Objective: find the strain along [110] under uniaxial stress at which the transverse strain of KBH4 (F-43m) reaches −0.45 % within 0.05 %. Each run is a SevenNet-l3i5 calculation in SevenNet. Runs are available only at the following settings: -2, -1, +1 and +2 %.

First run: setting −2 %, result 0.49 %. As a crystal that is stretched in one direction usually shrinks across it, a value that is too high indicates on which side to continue. The next run uses +1 % and yields −0.24 %.

The last two results, joined by a straight line, put the target near +1.9 %. The run is made at +2 %, the closest available setting, and gives −0.48 %. This value lies within the tolerance around the target of −0.45 %, so the search stops here.